Crystals that contain iron screened for a given density

The question was which of 10 crystals that contain iron would give a density of 3.9 g/cm³, with a tolerance of 0.2 g/cm³. Candidates were calculated one after the other with SevenNet-0 in SevenNet 0.13.0.

The known mean atomic mass of each candidate is given below.

```
candidate    structure  mean atomic mass (u)
FeCoB2          Pmc2_1                  34.1
MnFeB2          Pmc2_1                  33.1
GaFeSb2O6           R3                  46.5
La3Fe4Ir4B6       Fmm2                  86.7
Fe3Mo            Fm-3m                  65.9
Rb2LiFeF6        P-3m1                  34.8
Mn2FeCo         P4/mmm                  56.2
FeNiB2            Amm2                  34.0
FeP4              C2/c                  35.9
GaFeF5            Immm                  31.5
```

Previous results for crystals that contain iron pointed to a higher density in those with a higher mean atomic mass, and this served as the guide for the search. The calculation for the first candidate, Fe3Mo, gave 8.9 g/cm³. Because the last result was too high, MnFeB2, with a lower mean atomic mass of 33.1 u, was calculated next and gave 6.7 g/cm³. With the result too high, we chose GaFeF5, whose mean atomic mass of 31.5 u was lower. Its calculation gave 3.9 g/cm³. With this result close enough to 3.9 g/cm³, the search among the crystals was complete.